The search covers 13 crystals that contain copper, with the goal of a formation energy of -1.0044 eV/atom to within 0.0600 eV/atom. Candidates are calculated one by one with MACE-MPA-0 as implemented in MACE.

From earlier calculations, the mean nearest-neighbour distance is known for every candidate. The values are shown below.

| candidate | structure | mean nearest-neighbour distance (Å) |
|---|---|---|
| BaSrCu6O8 | Immm | 2.04 |
| Na12CuAgAu2O8 | Amm2 | 2.15 |
| ZnCd2CuO4 | P3m1 | 2.07 |
| In3Cu4Sn | Pmm2 | 2.63 |
| NaCuO | I4/mmm | 2.03 |
| HfCu | WC type | 2.81 |
| FeNiCuPd | Pmm2 | 2.58 |
| InCoNiCu | F-43m | 2.60 |
| NaGa2CuO4 | P-6m2 | 1.98 |
| TaAlCuPt | F-43m | 2.69 |
| YCu5 | P6/mmm | 2.58 |
| Cu2AgPt | P4mm | 2.61 |
| Cu4SeSO10 | Cm | 1.71 |

For crystals that contain copper, earlier results show a general trend: where the mean nearest-neighbour distance is larger, the formation energy is mostly higher. This trend guides the choice.

1. The calculation for BaSrCu6O8, the first candidate, gives -1.2365 eV/atom.
2. The result lies below the target, so the search turns to ZnCd2CuO4, whose mean nearest-neighbour distance of 2.07 Å is larger. Its calculated value is -1.0311 eV/atom.

That result is within the tolerance, so this is the crystal that was sought.